This report tracks a search among 9 crystals of space group C2/m that contain sulfur for a band gap of 0.42 eV within 0.08 eV, using WC in FLEUR, one candidate per run. Relaxation of the structures was done earlier, with PBEsol.

Each candidate's mean atomic mass is known beforehand:

```
candidate  mean atomic mass (u)
KCu3S2                    48.98
Na3LuY2S6                 51.18
RbCu3S2                   56.70
Ge5Se3S2                  66.42
Pb5Se3S2                 133.70
NaCu3S2                   46.29
Na6LiAgS4                 31.75
BiTeS                    122.88
Pb2SeS                   131.36
```

Earlier results for crystals of space group C2/m that contain sulfur show that those with a higher mean atomic mass mostly have a smaller band gap. This guides the choice.

Pb2SeS comes first and gives 0.18 eV. The result is below the target, so the next candidate has a lower mean atomic mass. BiTeS, at 122.88 u, gives 0.00 eV. The result for BiTeS moved away from the target, against the rule of thumb, so mean atomic mass is not all that counts. The search continues. Since the value is too low, we pick RbCu3S2, whose mean atomic mass is lower at 56.70 u. The result is 0.46 eV. That matches the target of 0.42 eV, so this crystal is the one sought. The search ends after three runs.